Thickness of a film with (001) faces required for a target band gap in MgO (rock salt)

For MgO (rock salt), the thickness of a film with (001) faces that gives a band gap of 3.520 eV within 0.009 eV is determined with PBE+D2, using Quantum ESPRESSO 7.5. Structural relaxation had been carried out separately, with PBEsol, prior to these calculations. Runs are possible only at the following settings: 6.3, 8.4, 10.5 and 12.6 Å.

A value of 3.662 eV results from the initial run at 10.5 Å. A second run at 8.4 Å is needed, because the first value is too high and one run gives no direction. It yields 3.611 eV.

The change was in the right direction but too small. A further step to 6.3 Å is made and gives 3.515 eV. The target of 3.520 eV is thereby met within the tolerance. No further runs are needed.